### Picking one of the crystals that contain cobalt by its mean nearest-neighbour distance

Among 13 crystals that contain cobalt, which one has a mean nearest-neighbour distance close to 2.14 Å? We accept anything within 0.02 Å. Each run is an LDA calculation in SIESTA.

Each candidate comes with a known mean atomic mass. The table shows these values.

```
candidate,structure,mean atomic mass (u)
FeCo2Ni2W3,Cmm2,105
CoGe,P6_3/mmc,66
Sc3CoC4,Immm,30
CoSn,CsCl type,89
Co2PdPtSi4,Pm,66
Co5Cu,C2/m,60
TaCo,CsCl type,120
VCoSi,half-Heusler,46
Co2NiS4,spinel,44
Hf3Co2RuB3,Amm2,87
Co4NiCu2Ir,P2/m,77
Al2CoCu,Cmme,44
Co5CuSn6,P-3m1,89
```

Among crystals that contain cobalt, earlier results link the two properties. A higher mean atomic mass mostly comes with a larger mean nearest-neighbour distance. That guides the next choice.

The search begins with CoGe. Its mean nearest-neighbour distance is 2.27 Å.

The value is above the target. Next comes a crystal with a lower mean atomic mass: VCoSi, at 46 u. Its result is 2.31 Å.

With VCoSi, we got further from the target. The rule of thumb did not hold here. The mean atomic mass clearly is not the whole story. Since the value exceeded the target, Sc3CoC4 was chosen for its lower mean atomic mass of 30 u. Its result was 1.86 Å.

Below target. We go to Co2NiS4, with its higher mean atomic mass of 44 u, and get 2.15 Å.

This is close enough to 2.14 Å. So this crystal is the one we wanted.